At which share of Tl replaced by Zn does the distance to the site's neighbours of Li2MgTl (Heusler) come to 2.8068 Å, within 0.0040 Å? This is answered with calculations in VASP, using PBEsol. Calculations are available only at 0, 6.25, 12.5 and 25 %.

The search starts at 12.5 %. The result is 2.8289 Å. The value so far is too high. The direction of change is not yet known. A run at 0 % is made to find it. It gives 2.8873 Å. That step led away from the target. The next setting, 25 %, lies on the other side. It yields 2.8092 Å. This is within the tolerance of the target. The search stops here.